The shear strain between [1-100] and [11-20] at which Li2TaNbO6 (R3) reaches a target minimum direct gap

For Li2TaNbO6 (R3), we search for the shear strain between [1-100] and [11-20] that gives a minimum direct gap of 3.405 eV within 0.005 eV. The calculations use PBE in SIESTA 5.4.2. We use crystal structures that were relaxed beforehand with PBEsol. Only the settings 0, +1.5, +3 and +4.5 % are open to calculation.

A first calculation at 0 % gives 3.503 eV. A first result above the target at the outermost setting leaves only one direction open. The search therefore turns to +3 % and finds 3.430 eV. A straight line through the two latest results crosses the target near +4.0 %. We therefore calculate at +4.5 %, the nearest setting, and get 3.402 eV. This is close enough to the target of 3.405 eV, which ends the search after three runs.